The aim is to find, among 11 crystals that contain iron, a crystal whose net spin moment per atom is 0.6 μB within 0.1 μB. Each candidate is calculated in turn with r2SCAN in VASP 6.6.1. Geometries come from a prior relaxation with PBEsol. The table lists the density of states near the Fermi level for each candidate, taken from earlier calculations.

```json
[
  {"candidate": "MnFeGe4", "structure": "I422", "DOS within 0.2 eV of the Fermi level (states/eV per atom)": 0.4},
  {"candidate": "La2FeO4", "structure": "I4/mmm", "DOS within 0.2 eV of the Fermi level (states/eV per atom)": 0.2},
  {"candidate": "FeNiO2", "structure": "P4/mmm", "DOS within 0.2 eV of the Fermi level (states/eV per atom)": 0.6},
  {"candidate": "FeBiBr", "structure": "Pmn2_1", "DOS within 0.2 eV of the Fermi level (states/eV per atom)": 0.5},
  {"candidate": "FeCoNi2", "structure": "R-3m", "DOS within 0.2 eV of the Fermi level (states/eV per atom)": 0.9},
  {"candidate": "FeCoPdPt", "structure": "Pmmm", "DOS within 0.2 eV of the Fermi level (states/eV per atom)": 0.4},
  {"candidate": "LaYFe2O6", "structure": "I-42m", "DOS within 0.2 eV of the Fermi level (states/eV per atom)": 0.3},
  {"candidate": "Fe6CoPt", "structure": "P4/mmm", "DOS within 0.2 eV of the Fermi level (states/eV per atom)": 0.4},
  {"candidate": "Fe3Co2Ni3", "structure": "P-4m2", "DOS within 0.2 eV of the Fermi level (states/eV per atom)": 0.7},
  {"candidate": "FeCoPt", "structure": "P3m1", "DOS within 0.2 eV of the Fermi level (states/eV per atom)": 0.9},
  {"candidate": "Mg2Fe3Co3C2", "structure": "P4mm", "DOS within 0.2 eV of the Fermi level (states/eV per atom)": 0.7}
]
```

Among crystals that contain iron, a higher density of states near the Fermi level mostly goes with a larger net spin moment per atom, according to earlier results. The choice of candidate follows this. Calculated first, FeCoPdPt gives a net spin moment per atom of 1.5 μB. The result is too high. Next is La2FeO4, whose density of states near the Fermi level is lower at 0.2 states/eV per atom, and it gives 0.5 μB. It is therefore the crystal that was sought, and no further candidates need checking.